For AlGaAsP (Pmm2), I searched for the biaxial strain in the (001) plane that brings the volume per atom to 21.06 Å³ ± 0.03 Å³. All runs used LDA in SIESTA 5.4.2. The available settings are limited to -3, -2, -1 and 0 %, and I have no runs at any other value.

I started at 0 % and obtained 21.31 Å³. So far the result is too high. It is known that stretching a crystal usually gives it more volume. On that basis I continued with −2 %, which gave 20.85 Å³.

From a straight line through the last two runs I expected the target near −1.1 %. The run at −1 %, the nearest setting, gave 21.08 Å³. The result lies within the tolerance of the target, so no further runs are needed.